## Solution: choosing the thickness of a film with (11-20) faces that gives PtTeSe (P3m1) its wanted surface energy

The task is to find the thickness of a film with (11-20) faces at which PtTeSe (P3m1) has a surface energy of 0.67 J/m², within 0.02 J/m². The runs use PET-OMat-S in UPET 0.3.1. Results can be obtained for 3.9, 5.9, 7.9 and 9.8 Å, and for no other settings.

Run one is made at 3.9 Å and gives 0.48 J/m². Result of the first run: too low, at an extreme setting. That leaves the settings on one side only. Next: 7.9 Å, which gives 0.79 J/m². The target lies between the results at 3.9 Å and 7.9 Å, so 5.9 Å, between the two, comes next and gives 0.66 J/m². This is within the tolerance, so the search ends here.